A crystal with the chosen band gap among crystals of three elements

This entry searches 11 crystals of three elements for one with a band gap of 1.22 eV, allowing 0.20 eV. I calculate candidates in turn with HSE06, using VASP. These calculations start from structures relaxed earlier with PBEsol.

The candidates and their known mean atomic masses are:

| candidate | structure | mean atomic mass (u) |
|---|---|---|
| Ga4AsP3 | R3m | 56 |
| KPbSb | P4/nmm | 123 |
| SiGeO4 | I4_1/amd | 27 |
| CdPbS2 | R-3m | 96 |
| AlGaO3 | R3c | 29 |
| Ga3AlN4 | Pm | 37 |
| Mg5Cd3S8 | P222 | 45 |
| Ge2SnTe3 | Immm | 108 |
| NbCu3O4 | P-43m | 43 |
| Ta2Pb3O8 | C2 | 85 |
| AlMo4S8 | F-43m | 51 |

Among crystals of three elements, the mean atomic mass and the band gap have mostly moved in opposite directions in earlier results: where the mean atomic mass is higher, the band gap is usually smaller. The search uses this as a guide.

1. SiGeO4 is calculated first and gives 4.09 eV.
2. That is too high, so the next candidate should have a higher mean atomic mass: Ta2Pb3O8, with 85 u. It gives 4.06 eV.
3. Since the value is too high, a higher mean atomic mass is needed. Ge2SnTe3 has 108 u and gives 0.18 eV.
4. A straight line through the last two results puts the target at a mean atomic mass of about 102 u. Of those left, CdPbS2 comes nearest (96 u). It gives 1.43 eV.

Summary after four runs: the search found no crystal. With 1.22 eV as the target, the search rule and the results in hand place the wanted mean atomic mass between 96 u and 108 u, and no remaining candidate has a value there. The closest result was 1.43 eV, for CdPbS2.